The question for Hf2Ti3N5 (R-3m) is at which strain along [0001] under uniaxial stress its density reaches 9.24 g/cm³, within 0.01 g/cm³. We answer it with PBEsol calculations in VASP 6.6.1. We can run the calculation at -1, 0, +1 and +2 %, but not at settings between these values.

The search begins at 0 %, with a result of 9.32 g/cm³. Our current value was too high. Physics helps here: stretching a crystal usually lowers its density. That fixes the side of the next setting, +1 %, and the run there gave 9.28 g/cm³. A linear estimate from the two most recent runs gives about +2.0 %. The nearest available setting is +2 %, which yields 9.24 g/cm³. This lies close enough to the target value of 9.24 g/cm³, so no further runs are needed.